Tuning the lattice parameter a of NbMoN2 (P3m1) by pressure

I now ask what pressure brings the lattice parameter a of NbMoN2 (P3m1) to 3.117 Å, allowing a tolerance of 0.003 Å. To find out, I carried out a series of PBE calculations in VASP. The available data are limited to the settings 0, 2, 4 and 8 GPa.

A first calculation at 0 GPa yields 3.131 Å. The value so far is too high. Since pressure usually shortens the lattice parameters, I move to 2 GPa, which gives 3.117 Å. This meets the target of 3.117 Å: at 2 GPa, the value is 3.117 Å. The search took two runs.